Goal: a lattice parameter c of 3.150 Å for NbSbO4 (Cmmm), within 0.002 Å, by tuning the pressure. Calculations: PBEsol in Quantum ESPRESSO. I can only run the calculations at 0, 4, 8 and 12 GPa.

Starting at 0 GPa, I get 3.181 Å. So far the result is too high. I know that pressure usually shortens the lattice parameters, so the next setting to try was 4 GPa. It gave 3.166 Å.

The last two runs, joined by a straight line, point to about 8.3 GPa. The closest I can take is 8 GPa, which gives 3.151 Å. This is within tolerance, so the search ends after three runs.